### Selection of crystals that contain osmium by volume per atom

The question addressed here is which of 9 crystals that contain osmium has a volume per atom of 15.5 Å³, within 0.2 Å³. The volume per atom is calculated for one candidate at a time with PET-MAD-S 1.6 in UPET.

Each candidate's mean atomic mass has been determined previously and is shown below.

| candidate | structure | mean atomic mass (u) |
|---|---|---|
| TaOs | Imma | 185.6 |
| Al4RuOs | P2_1/c | 66.5 |
| ZrOs2 | P6_3/mmc | 157.2 |
| OsSe2 | Pnnm | 116.1 |
| TiOs2 | P6_3/mmc | 142.8 |
| Os2Si3 | Pbcn | 92.9 |
| OsSbP | Pmn2_1 | 114.3 |
| OsSi | P2_13 | 109.2 |
| LaOs4Bi12 | Im-3 | 200.4 |

Among crystals that contain osmium, previous calculations indicate that a higher mean atomic mass generally accompanies a larger volume per atom. The search is directed accordingly. Starting with ZrOs2, the calculated volume per atom amounts to 16.8 Å³. Since the value exceeds the target, the search turns to a crystal with a lower mean atomic mass, namely TiOs2 (142.8 u). The result is 15.6 Å³. This crystal thus satisfies the condition of the search, which ends here.